At which pressure does the minimum optical phonon frequency of Al2CoRu (P4/mmm) come to 196.82 cm⁻¹, within 0.70 cm⁻¹? This is determined with PBEsol in VASP. No settings other than 0, 3, 6 and 9 GPa were considered in the runs.

A first run at 6 GPa gives 192.66 cm⁻¹. The value is too low. Since one run does not show which way to go, a second run is made at 9 GPa, giving 196.82 cm⁻¹. The target of 196.82 cm⁻¹ is met within the tolerance, and the search is stopped.